Which of 9 crystals of space group P3m1 has a net spin moment per atom of 0.22 μB, within 0.03 μB? The net spin moment per atom is calculated with rSCAN in VASP, one candidate at a time. The crystal structures were relaxed beforehand with PBEsol.

Earlier calculations provide the density of states near the Fermi level of every candidate, listed below.

```
candidate   DOS within 0.2 eV of the Fermi level (states/eV per atom)
In2Co2NiAu                                                      0.621
Co2RhRu                                                         0.996
CoRh                                                            1.159
VSiSnC                                                          0.339
TiNbCrN3                                                        0.342
CdCuO2                                                          0.455
CoNiSn                                                          0.552
InCoNi                                                          0.658
VWN2                                                            0.568
```

For crystals of space group P3m1, earlier results link a higher density of states near the Fermi level mostly to a larger net spin moment per atom. The search uses this to choose candidates.

First candidate: Co2RhRu, giving 0.89 μB. Since the value is too high, the search moves to a lower density of states near the Fermi level: CdCuO2 (0.455 states/eV per atom), giving 0.24 μB. The value falls inside the tolerance, so the search stops with this crystal.